## Selecting from crystals that contain lutetium by maximum zone-centre phonon frequency without LO shift

Using UPET 0.3.1 with PET-MAD-S 1.6+D3(BJ), we screen 11 crystals that contain lutetium one by one for a maximum zone-centre phonon frequency without LO shift of 908.9 cm⁻¹ within 20.0 cm⁻¹. Each candidate's mean atomic mass is available beforehand:

| candidate | structure | mean atomic mass (u) |
|---|---|---|
| Lu2ScInN4 | R3m | 70.72 |
| LuYV2O8 | I-4m2 | 41.15 |
| LuScInN3 | Imm2 | 62.79 |
| Lu2BeP2S | P-6m2 | 75.49 |
| LuAgPF | R3m | 83.20 |
| LuAgNF | R3m | 78.96 |
| LuAuH2F2 | R3m | 68.66 |
| Lu2ScInN4 | I-4m2 | 70.72 |
| RbLuO2 | R-3m | 73.11 |
| LuSc3N4 | P-43m | 45.73 |
| LuTlO2 | R-3m | 102.84 |

Earlier results for crystals that contain lutetium show that a higher mean atomic mass mostly goes with a lower maximum zone-centre phonon frequency without LO shift, which guides the choice. The calculation begins with Lu2ScInN4 (R3m) and yields 637.5 cm⁻¹. This is too low, so a crystal with a lower mean atomic mass follows: LuScInN3 (62.79 u), giving 560.2 cm⁻¹. The result of LuScInN3 moved away from the target, against the rule of thumb, so the mean atomic mass is not all that counts. The search continues. To raise the result, the next candidate has a lower mean atomic mass: LuSc3N4 at 45.73 u, yielding 604.2 cm⁻¹. The value is too low. LuYV2O8, with a lower mean atomic mass (41.15 u), gives 896.2 cm⁻¹. This is the crystal sought, found after four runs.